## Finding a crystal with a chosen ionisation energy among films with (001) faces

We want a crystal with an ionisation energy of 7.44 eV, give or take 0.10 eV, from a set of 10 films with (001) faces. Each candidate gets its own r2SCAN calculation in GPAW. From earlier calculations, we already know the band gap of every candidate. The table lists them.

| candidate | crystal structure | film | band gap (eV) |
|---|---|---|---|
| BaO2(001) | I4/mmm | 10.1 Å | 2.8 |
| MgSe(001) | rock salt | 5.4 Å | 3.1 |
| AlN(001) | rock salt | 4.0 Å | 3.5 |
| AgBr(001) | rock salt | 14.2 Å | 1.3 |
| HfO2(001) | Pbca | 10.1 Å | 3.8 |
| CsI3(001) | Pnma | 15.7 Å | 2.2 |
| Li4PH(001) | I4_1/a | 12.1 Å | 1.7 |
| KHgSe(001) | C2/m | 7.2 Å | 1.2 |
| KHgS(001) | C2/m | 14.2 Å | 1.4 |
| CdO(001) | rock salt | 11.8 Å | 0.2 |

The choice is guided by earlier results for films with (001) faces. There, crystals with a larger band gap mostly had a higher ionisation energy.

The search opens with AlN(001), whose ionisation energy is 5.09 eV.

Since the result is too low, we turn to HfO2(001), which has a larger band gap (3.8 eV). It gives 7.50 eV.

This is the one. No further candidates are needed.